Value of the pressure for a chosen volume per atom in TiTaSiC (R3m)

Calculations with PBE in GPAW are used to find the pressure that brings the volume per atom of TiTaSiC (R3m) to 13.53 Å³, within 0.02 Å³. Calculations are available only at the following settings: 0, 1.5, 3, 4.5 and 6 GPa.

The search begins at 0 GPa, with a result of 13.65 Å³. The value so far is too high. Since pressure lowers the volume per atom, the next run uses 1.5 GPa, which gives 13.54 Å³. The target of 13.53 Å³ is thus met within the tolerance, and the search stops here.